Target for this search: a transverse strain of -0.226 % for BaTiO3 (cubic perovskite), within 0.050 %, set by choosing the strain along [001] under uniaxial stress. The runs are done with PET-MAD-S 1.6+D3(BJ) in UPET. At present, the calculations can be carried out at -2, -1, +1 and +2 % only.

Starting at -1 %, the calculation gives 0.258 %. At present the value is too high. Physics tells us that a crystal that is stretched in one direction usually shrinks across it, so +2 % comes next. Its result is -0.478 %. From the last two runs, a straight line puts the target at about +1.0 %. Closest to that is +1 %, with a result of -0.244 %. Being within the tolerance, this result concludes the search.